### Search for the biaxial strain in the (10-10) plane at which Co3Cu5Ru2 (P-6m2) reaches a given volume per atom

At which biaxial strain in the (10-10) plane does the volume per atom of Co3Cu5Ru2 (P-6m2) reach 12.02 Å³, within 0.02 Å³? Calculations with PBE in GPAW 26.7.0 answer this. The available settings are -1, 0, +1 and +2 %. Runs at other settings are not possible.

At +2 %, the first calculation gives 12.45 Å³. It is known that stretching a crystal usually gives it more volume. As the value so far is too high, 0 % is chosen next and yields 12.16 Å³. Drawing a straight line through the last two runs puts the target at about -1.0 %. The run at -1 %, nearest to it, gives 12.02 Å³. This meets the target 12.02 Å³ within the tolerance. The search ends here, after three runs.